Aim: find the pressure at which HfTiO4 (I-4m2) has a volume per atom of 12.2 Å³ (tolerance 0.1 Å³). Method: PET-OMAD-S, run in UPET 0.3.1. The available settings are 0, 3, 6 and 12 GPa. No runs are possible between or beyond them.

The first calculation, at 0 GPa, comes out at 12.6 Å³.

As the value is too high and pressure lowers the volume per atom, the search moves to 3 GPa. This gives 12.4 Å³.

The last two runs, joined by a straight line, meet the target at roughly 6.0 GPa. Using 6 GPa, the nearest available, gives 12.2 Å³.

This is close enough to 12.2 Å³, so the search ends here, after three runs.